Candidates from a set of 13 crystals of two elements are calculated in turn, with LDA+SOC in the unnamed code, until one has a maximum zone-centre phonon frequency without LO shift within 20.00 cm⁻¹ of 98.38 cm⁻¹. The candidates and their known mean atomic masses are listed here.

```
candidate             mean atomic mass (u)
SnC (zinc blende)                     65.4
In2Pt (antifluorite)                 141.6
TaPd (CsCl type)                     143.7
WS2 (P6_3/mmc)                        82.7
TaC (zinc blende)                     96.5
PtPb2 (fluorite)                     203.2
NbC (zinc blende)                     52.5
ScS (rock salt)                       38.5
ScN (rock salt)                       29.5
TiC (zinc blende)                     29.9
MoC (zinc blende)                     54.0
InP (zinc blende)                     72.9
ScTe (rock salt)                      86.3
```

For crystals of two elements, earlier results indicate that the maximum zone-centre phonon frequency without LO shift is mostly lower where the mean atomic mass is higher. This serves as a guide. The search starts with MoC, which gives 597.68 cm⁻¹. To bring the value down, a candidate with a higher mean atomic mass is taken: PtPb2, at 203.2 u. The result is 108.64 cm⁻¹. The target was 98.38 cm⁻¹. This crystal meets it within the tolerance, so the search stops here.